For KMgSb (P4/nmm), the aim is a longitudinal speed of sound of 4.71 km/s, within 0.08 km/s. The question is what share of Sb replaced by P gets there, and PBEsol calculations in VASP answer it. Here the choice is restricted: a run can be set up at 0, 25, 50, 75 and 100 %, but nowhere else.

The search opens at 50 %, with a result of 4.13 km/s. With the value too low and no direction yet known, the next calculation goes to 100 %. It returns 5.36 km/s. Going by a straight line through the last two runs, the target should be near 74 %. The nearest setting, 75 %, produces 4.66 km/s. Close enough: the search is complete.